The task is to find the share of Si replaced by Ge at which VW2Si6 (C2/m) has a lattice parameter c of 4.4985 Å, to within 0.0100 Å. The calculations use PBEsol in the unnamed plane-wave code. The runs were limited to 0, 33.3, 50, 83.3 and 100 %, and any answer has to be chosen from among these settings.

The search starts at 50 %, and the value there is 4.6014 Å. That lies too high. To learn which way the value moves, a second run is made at 0 %. It gives 4.4983 Å. This is close enough to 4.4985 Å to stop, after two runs in total. An interpolation between the runs puts the exact value of 4.4985 Å at about 0.1 %.